We want to know the pressure at which HfB2 (P6/mmm) has a maximum zone-centre phonon frequency without LO shift of 870.18 cm⁻¹, to within 3.00 cm⁻¹. The runs below were done with PBEsol in Quantum ESPRESSO. Keep in mind that runs exist for 0, 4, 8, 12 and 16 GPa only.

The first run, at 8 GPa, gives 853.76 cm⁻¹. This value is too low. With only one run we cannot tell in which direction to move, so we try 16 GPa next and get 883.15 cm⁻¹. A straight line through the two latest points meets the target at roughly 12.5 GPa, so the next run is at the nearest available setting, 12 GPa. It yields 868.75 cm⁻¹. With 868.75 cm⁻¹ at 12 GPa, the target of 870.18 cm⁻¹ is met, after three runs.